**Selecting one of the crystals of space group Pmm2 that contain nitrogen by its longitudinal speed of sound**

One at a time, candidates from 11 crystals of space group Pmm2 that contain nitrogen are calculated with PET-OMAD-S in UPET 0.3.1, until one shows a longitudinal speed of sound of 6.385 km/s within 0.050 km/s. The mean atomic mass of each candidate is already known and is listed below:

```
candidate   mean atomic mass (u)
TaNb3N4                    64.46
ZrNbN2                     53.04
TaNbN2                     75.47
TaMoN2                     76.23
TaNbW2C2N2                 86.70
Ta5NbN6                    90.14
Ta5WN6                     97.72
Ta5MoN6                    90.40
Ta3VW2N6                   87.13
ZrTiTa2N4                  69.63
Ga4SbAs2N                  70.56
```

Earlier results for crystals of space group Pmm2 that contain nitrogen show that those with a higher mean atomic mass mostly have a lower longitudinal speed of sound. This guides the choice of the next candidate. The first candidate is TaNb3N4, with a longitudinal speed of sound of 7.404 km/s. To bring the value down, a crystal with a higher mean atomic mass is chosen: TaNbW2C2N2, at 86.70 u. It gives 6.758 km/s. Since the value is too high, the search turns to a higher mean atomic mass, choosing Ta5MoN6 (90.40 u). It gives 6.401 km/s. This crystal is the one that was looked for, so the search ends after three runs.